This entry seeks the strain along [1-100] under uniaxial stress at which ZnS (R3m) has a volume per atom of 19.61 Å³. A deviation of 0.01 Å³ is accepted. The runs use PBE+D3(BJ) in CP2K. The permitted settings are -1, -0.5, 0 and +0.5 %. Runs at other settings are not possible.

Run one is at 0 %. It gives 19.57 Å³. The value so far is too low. It is known that stretching a crystal usually gives it more volume. The next setting is chosen on the side this points to. That setting is +0.5 %. It gives 19.61 Å³. The result matches the target of 19.61 Å³ within the tolerance. The search stops after two runs.